Screening crystals of space group Pm for a given minimum direct gap

This section identifies which of 11 crystals of space group Pm reaches a minimum direct gap of 2.70 eV to within 0.10 eV. Each candidate is calculated in turn with LDA in VASP.

The volume per atom of each candidate is known from earlier calculations and is listed below.

| candidate | volume per atom (Å³) |
|---|---|
| Ta2VSbO10 | 11.5 |
| ScSb3Te5Se | 29.4 |
| ZrSi5N8 | 11.3 |
| Mg3Zn5S8 | 19.8 |
| B2AsP | 12.4 |
| Al2InBP4 | 18.7 |
| AlBN2 | 9.2 |
| BaCaZr2O6 | 14.1 |
| Cd8Se3S5 | 25.2 |
| MgCdSn2O4 | 15.8 |
| Al2InBAs4 | 21.0 |

Earlier results for crystals of space group Pm show that those with a larger volume per atom mostly have a smaller minimum direct gap. This guides the choice of candidates. As the first candidate, AlBN2 has a minimum direct gap of 3.09 eV. To lower the result, we select Ta2VSbO10, with a larger volume per atom of 11.5 Å³. Its value is 1.25 eV. Drawing a straight line through the last two points gives a volume per atom of about 9.7 Å³ for the target. ZrSi5N8, with 11.3 Å³, is the nearest of those left and gives 2.72 eV. This crystal meets the target, and no further candidates are examined.